**Searching crystals of space group Imma for a target formation energy**

The task is to find, among 10 crystals of space group Imma, one with a formation energy of −1.76 eV/atom within 0.05 eV/atom. Candidates are calculated one after another using PBE in the unnamed code.

For every candidate, the mean atomic mass is already known and is given in the following table.

| candidate | mean atomic mass (u) |
|---|---|
| Co2RuO4 | 40.4 |
| ScInN2 | 46.9 |
| MoSnS4 | 57.1 |
| Co2PtO4 | 53.8 |
| Al3O4 | 20.7 |
| VSnS4 | 49.6 |
| GaInCdO4 | 51.6 |
| ZrHfSi2S2 | 65.0 |
| TiSnS4 | 49.1 |
| ReSnS4 | 72.2 |

Among crystals of space group Imma, a higher mean atomic mass has mostly gone with a higher formation energy in earlier results. This helps us decide which candidate to try.

The first candidate is Co2PtO4, whose formation energy comes out at −0.59 eV/atom.

Since the value is too high, we try Co2RuO4, whose mean atomic mass is lower at 40.4 u. The result is −0.86 eV/atom.

To bring the value down, we pick a crystal with a lower mean atomic mass: Al3O4, at 20.7 u. This gives −2.53 eV/atom.

After three runs, the search stops without a match. Judging by the results so far and the rule that guided the search, the crystal we want should have a mean atomic mass between 20.7 u and 40.4 u, but none of the untried candidates falls in that range. The closest result was that of Al3O4, at −2.53 eV/atom.